Which share of Co replaced by Rh brings the bulk modulus of AlCo (CsCl type) to 213.57 GPa within 0.80 GPa? PBEsol runs in Quantum ESPRESSO 7.5 decide it. Choice of setting is restricted to 0, 33.3, 66.7 and 100 %.

Start at 33.3 %, giving 199.97 GPa. Too low. A second run at 100 % shows which way to go. It gives 213.19 GPa. This lies within tolerance. No further runs are needed.